# Finding a target defect formation energy among zinc vacancies

Among 17 zinc vacancies, we look for one with a defect formation energy of 3.95 eV, within 0.20 eV. We calculate candidates one by one with PBE in VASP.

Previous calculations supply the outward shift of the neighbours for all candidates, which the table shows.

```
candidate,crystal structure,defect,mean outward shift of neighbours (Å)
ZnBeO2,P3m1,"Zn vacancy, cell of 35 atoms",0.013
ZnS,P6_3mc,"Zn vacancy (site 2 of 2), cell of 31 atoms",-0.025
MnZn,CsCl type,"Zn vacancy, cell of 31 atoms",-0.123
ZnSiH6,Imma,"Zn vacancy, cell of 31 atoms",0.139
ZnSiN2,R3m,"Zn vacancy, cell of 27 atoms",-0.024
Mg3Zn2O5,C2/m,"Zn vacancy, cell of 29 atoms",0.132
Na2MnZnSb2,P-4m2,"Zn vacancy, cell of 23 atoms",-0.056
MgZn3O4,P3m1,"Zn vacancy (site 1 of 3), cell of 31 atoms",0.188
Ti2Zn,I4/mmm,"Zn vacancy, cell of 26 atoms",-0.009
ZnAu2SiO4,P-3m1,"Zn vacancy, cell of 31 atoms",-0.006
Zn3TeSeS,P3m1,"Zn vacancy (next to 4 Te), cell of 35 atoms",-0.263
ZnCdO2,P3m1,"Zn vacancy (site 2 of 2), cell of 31 atoms",0.230
Na2ZnS2,Ibam,"Zn vacancy, cell of 29 atoms",0.182
Zn5CdO6,Pmm2,"Zn vacancy (site 2 of 3), cell of 23 atoms",0.201
Mg5Zn2O7,C2/m,"Zn vacancy, cell of 27 atoms",0.118
Zn2SeS,P3m1,"Zn vacancy (next to 1 S and 3 Se), −3% biaxial strain in the (0001) plane, cell of 35 atoms",-0.193
Zn5Se2S3,Cm,"Zn vacancy (site 5 of 5), cell of 29 atoms",0.023
```

Earlier results for zinc vacancies show that those with a larger outward shift of the neighbours mostly have a higher defect formation energy. We use this to guide the choice.

We begin the search with the Zn vacancy in ZnBeO2 and obtain 4.74 eV. Too high. A smaller outward shift of the neighbours should help, so we try the Zn vacancy in ZnS (-0.025 Å) and get 4.02 eV. This is the crystal we are looking for, so the search stops here.